## Finding the pressure at which TaCr2WP4 (Amm2) has the desired volume per atom

The aim is to find the pressure at which the volume per atom of TaCr2WP4 (Amm2) comes to 13.60 Å³, within 0.03 Å³. Calculations with rev-vdW-DF2 in CP2K are used for this. Only the settings 0, 3, 6 and 9 GPa are available for runs.

A first run is made at 0 GPa. It gives 13.79 Å³. As pressure lowers the volume per atom, and the present result is too high, the setting 6 GPa lies on the appropriate side. Its run gives 13.41 Å³. A linear estimate through the two latest runs gives about 3.0 GPa. The run at the nearest setting, 3 GPa, yields 13.59 Å³. The result lies within the tolerance of the target value, so the search is complete after three runs.